Among 11 crystals of space group Cmmm, we want one whose density comes to 3.931 g/cm³, within 0.500 g/cm³. Calculations run one candidate at a time with PW91 in SIESTA.

The following table gives the known mean atomic mass of each candidate.

| candidate | mean atomic mass (u) |
|---|---|
| VInO4 | 38.29 |
| NbSnS4 | 56.64 |
| NiRu3Si8 | 48.88 |
| Ni3Pd | 70.62 |
| VGaO4 | 30.78 |
| VAlO4 | 23.65 |
| TaSnS4 | 71.32 |
| NbW3 | 161.11 |
| Ba2SrTi3O9 | 43.32 |
| TiNbO4 | 34.13 |
| W3Mo | 161.87 |

In earlier results for crystals of space group Cmmm, the ones whose mean atomic mass is higher mostly have a density that is higher, so the mean atomic mass is a useful guide here.

We start with Ni3Pd, which gives a density of 9.754 g/cm³. The result is too high, so the next mean atomic mass should be lower. VGaO4 has 30.78 u. It gives 4.971 g/cm³. Being too high, this points towards a lower mean atomic mass. The candidate VAlO4, with a mean atomic mass of 23.65 u, gives 4.110 g/cm³. So this is the one, and no further candidates need checking.